Calculations with SevenNet-0 in SevenNet 0.13.0 were used to find, among 13 crystals that contain cadmium, one whose elastic constant C13 is 88 GPa, within 3 GPa. One candidate was calculated at a time. For each candidate the formation energy was known beforehand from earlier calculations, as shown in the following table.

```
candidate      structure  formation energy (eV/atom)
Al4Cd               R-3m                       0.051
Zn2Ga2CdO6           R3m                      -1.515
YInCd2O5        P6_3/mmc                      -1.889
CdSnO3               R32                      -1.434
AlGa3Cd4As4S4        R3m                      -0.512
LaGaCd             P-6m2                      -0.502
Hf5Cd              P-62m                       0.017
MgZn2CdS4           P3m1                      -0.895
Be4CdS5            I-4m2                      -0.930
In4CdSb4S            R3m                      -0.204
Zn3Cd3Se2S4         P3m1                      -0.683
CdPbTeSe             R3m                      -0.456
HfCdN2              P3m1                      -0.789
```

The candidates were chosen with the help of earlier results for crystals that contain cadmium, in which a higher formation energy mostly goes together with a lower elastic constant C13. A value of 40 GPa was obtained for MgZn2CdS4, the first candidate. To bring the result up, YInCd2O5 was taken next, as its formation energy of -1.889 eV/atom is lower. It gave 86 GPa. This agrees with the target of 88 GPa within the tolerance, and the search was concluded with this crystal. In total, two runs were made.